Matching a wanted substitution energy across point defects in crystals that contain germanium

Goal: a substitution energy of 1.83 eV, within 0.20 eV, among 13 point defects in crystals that contain germanium. Candidates are calculated singly with PBE in VASP. The change in volume per atom of every candidate is already known from earlier calculations. The table lists these values.

```
candidate    crystal structure                                                               defect  change in volume (%)
Si3Ge                      R-3                                           As-doped, cell of 32 atoms                 0.134
Co4SiGe3                    R3                                           Sb-doped, cell of 32 atoms                 2.750
Si2GeSn                   P3m1                                           Sb-doped, cell of 32 atoms                 0.269
WMoSi3Ge                  P4mm                                           Pb-doped, cell of 24 atoms                 3.251
GeSnO4                    Cmmm                                           In-doped, cell of 24 atoms                 4.886
GeSb4Te4                 P-3m1                                           Bi-doped, cell of 36 atoms                 0.536
Si3GeSn2N8                  Pm                                           Sb-doped, cell of 28 atoms                 5.802
Si5GeC6                   P3m1                                            B-doped, cell of 48 atoms                 0.819
Si3GePb3C5                P3m1                                           Sb-doped, cell of 36 atoms                -0.826
W3Si5Ge                   Fmm2                                           Bi-doped, cell of 27 atoms                 4.049
Si3Ge2Sn2C3               P3m1                                           As-doped, cell of 30 atoms                -0.875
CaPd2Ge2                I4/mmm  Si-doped, −1.5% biaxial strain in the (001) plane, cell of 25 atoms                -0.641
SiGe5N8                     Pm                                           Sb-doped, cell of 28 atoms                 3.612
```

Guide for the search: in earlier results for point defects in crystals that contain germanium, a larger change in volume per atom mostly came with a higher substitution energy.

The first candidate is B-doped Si5GeC6, with a substitution energy of 1.59 eV. The value falls short of the target. A crystal with a larger change in volume per atom is next, Sb-doped Co4SiGe3 with 2.750 %, and it gives 1.78 eV. That meets the tolerance. The search ends here after two runs.